Using PBE+D3(BJ) in GPAW, we calculate the formation energy of one candidate after another from 12 crystals that contain rhenium until one comes within 0.03 eV/atom of -0.77 eV/atom.

Each candidate's volume per atom, known from earlier work of this kind, is given in the table that follows.

| candidate | structure | volume per atom (Å³) |
|---|---|---|
| ReMo2SeS5 | Cm | 17.38 |
| Re4Se3S5 | P3m1 | 17.59 |
| ReMoTe4 | Cm | 24.25 |
| Re4Te3Se2S3 | P3m1 | 19.71 |
| ReWS4 | Cm | 17.14 |
| Nb2Re2Se5S3 | P3m1 | 19.34 |
| Re2TeS3 | P3m1 | 18.50 |
| VReS4 | P-3m1 | 16.45 |
| ReSnSe4 | P-6m2 | 22.19 |
| ReMoSe4 | P2_1/m | 19.96 |
| ReMo3S8 | Pmm2 | 17.12 |
| ReMoSe4 | P-6m2 | 19.32 |

Among crystals that contain rhenium, a larger volume per atom has mostly gone together with a higher formation energy in earlier results, and this is used to choose among the candidates.

We start with Re2TeS3. Its formation energy is -0.26 eV/atom.

Since the value exceeds the target, the next candidate should have a smaller volume per atom. This is ReMo3S8, at 17.12 Å³, which yields -0.87 eV/atom.

From the last two results, a straight line suggests a volume per atom of about 17.35 Å³. The remaining candidate closest to this is ReMo2SeS5 (17.38 Å³), giving -0.76 eV/atom.

Since this agrees with -0.77 eV/atom, the crystal sought has been found, after three runs.